Which biaxial strain in the (0001) plane gives In3AsP2 (P3m1) a strain normal to the plane of -0.5 %, within 0.1 %? Runs with LDA in the unnamed code settle it. Only -1.5, -0.75, +0.75 and +1.5 % are available as settings for the runs.

At -1.5 %, the first result is 1.0 %. The value so far is too high. Since a crystal that is stretched in a plane usually gets thinner across it, the next setting is +0.75 %, which gives -0.5 %. That meets the target -0.5 % within the tolerance. Search complete after two runs.